# Finding the strain along [001] under uniaxial stress that gives ScInN2 (P4/mmm) a target volume per atom

Which strain along [001] under uniaxial stress gives ScInN2 (P4/mmm) a volume per atom of 12.045 Å³, within 0.009 Å³? We address this with PBE+D3(BJ)-ATM calculations in the unnamed code. Calculations are available only at 0, +1, +2 and +3 %.

We start at +1 %. This gives 12.103 Å³.
The current result is too high. It is known that stretching a crystal usually gives it more volume. This points to 0 %, which yields 12.047 Å³.
This is within the tolerance, so no further run is needed.